This search looks for a maximum zone-centre phonon frequency without LO shift of 642 cm⁻¹, within 20 cm⁻¹, among 12 crystals of space group P6_3/mmc, calculating one candidate at a time with PBEsol in CP2K.

Earlier calculations provide these mean nearest-neighbour distances for the candidates:

| candidate | mean nearest-neighbour distance (Å) |
|---|---|
| SiSn | 2.4882 |
| RbNiCl3 | 2.5868 |
| AlInSe3 | 2.5695 |
| RbCdBr3 | 2.9878 |
| InCuO2 | 1.9232 |
| LiInO2 | 1.8823 |
| Hf2SN2 | 2.2318 |
| AlInTe3 | 2.8001 |
| Si | 2.3563 |
| Ta2PC | 2.2903 |
| TaSn | 2.6471 |
| AlInS3 | 2.4236 |

For crystals of space group P6_3/mmc, earlier results show mean nearest-neighbour distance and maximum zone-centre phonon frequency without LO shift mostly moving in opposite directions. A larger mean nearest-neighbour distance therefore points to a lower maximum zone-centre phonon frequency without LO shift.

For InCuO2, the first candidate, the maximum zone-centre phonon frequency without LO shift comes out as 711 cm⁻¹.

Above the target. Next is Hf2SN2, whose mean nearest-neighbour distance is larger at 2.2318 Å, giving 636 cm⁻¹.

With this result, the crystal sought is found after two runs.